## Matching a wanted minimum direct gap across crystals that contain aluminium

The task is to find, among 10 crystals that contain aluminium, a crystal whose minimum direct gap is 2.26 eV within 0.10 eV. Each candidate is calculated in turn with r2SCAN, using VASP.

Previous calculations supply the volume per atom for all candidates. They are collected in the following table.

| candidate | structure | volume per atom (Å³) |
|---|---|---|
| AlGa2P3 | I-4m2 | 20.3 |
| LiZrAlPd | F-43m | 15.9 |
| Sc2Al2In3N7 | R3m | 11.1 |
| AlGaBP3 | P3m1 | 17.5 |
| AlB2Sb3 | I-4m2 | 21.7 |
| YAl2N3 | C2/c | 10.9 |
| CsAlSiO4 | P6_3 | 16.2 |
| AlGaSbAs | I2_12_12_1 | 25.8 |
| Al2GaN3 | I4/mmm | 8.6 |
| AlGa2InP4 | Amm2 | 21.6 |

Earlier results hold a useful trend for crystals that contain aluminium. Their minimum direct gaps mostly fall as their volumes per atom rise, so a larger volume per atom points to a smaller minimum direct gap, and this guides the choice.

The calculation for AlB2Sb3, the first candidate, gives 0.43 eV. The result is too low. With a smaller volume per atom of 15.9 Å³, LiZrAlPd is next and gives 1.27 eV. A straight line through the last two points reaches the target at a volume per atom near 9.1 Å³. Closest among the rest is Al2GaN3, with 8.6 Å³, giving 4.20 eV. Too high, so we move to a larger volume per atom. For Sc2Al2In3N7, with 11.1 Å³, the result is 2.51 eV. The search ends without a match. From the results so far and the rule that guided the search, the wanted crystal should have a volume per atom between 11.1 Å³ and 15.9 Å³. None of the untried candidates falls in that range. The closest result is that of Sc2Al2In3N7, with 2.51 eV.